**Search for a chosen density of states near the Fermi level among crystals of space group R-3m**

A density of states near the Fermi level of 0.41 states/eV per atom, within 0.03 states/eV per atom, is sought among 10 crystals of space group R-3m. Candidates are calculated one after another with RPBE in VASP. All structures were first relaxed with PBE. The values were then calculated on these structures.

The mean atomic mass of each candidate is already known. It is listed below.

| candidate | mean atomic mass (u) |
|---|---|
| Au4C3 | 117.70 |
| GaCuTe2 | 97.12 |
| CoCu3 | 62.39 |
| ScVC2 | 29.98 |
| Cu3Ru | 72.93 |
| PdPtSi4 | 68.97 |
| Co4PdPt | 89.54 |
| Cu3Rh | 73.39 |
| ZrTiN2 | 41.78 |
| FeNi4Pt2 | 97.25 |

Earlier results for crystals of space group R-3m show that those with a higher mean atomic mass mostly have a higher density of states near the Fermi level. This trend guided the choice of candidates. The search starts with ScVC2. The result is 0.22 states/eV per atom. The result is too low. The next crystal, ZrTiN2, has a higher mean atomic mass of 41.78 u. It yields 0.41 states/eV per atom. This is the crystal that was looked for. No further crystals were checked.